The aim is to find the share of Na replaced by Li at which NaRhO2 (R-3m) attains a longitudinal speed of sound of 5.635 km/s, to within 0.020 km/s. Calculations with PBEsol in VASP 6.6.1 provide the answer. We restrict the runs to 0, 33.3, 66.7 and 100 %, and no intermediate settings are computed.

The first run, at 0 %, gives 6.038 km/s.

With the first run at the edge of the range and its value too high, every remaining candidate lies on one side. The search turns to 66.7 % and obtains 5.791 km/s.

A further step in the same direction, to 100 %, follows and gives 5.632 km/s.

The value now falls within the tolerance, which ends the search after three runs.

An interpolation between the runs locates exactly 5.635 km/s near 99.4 %.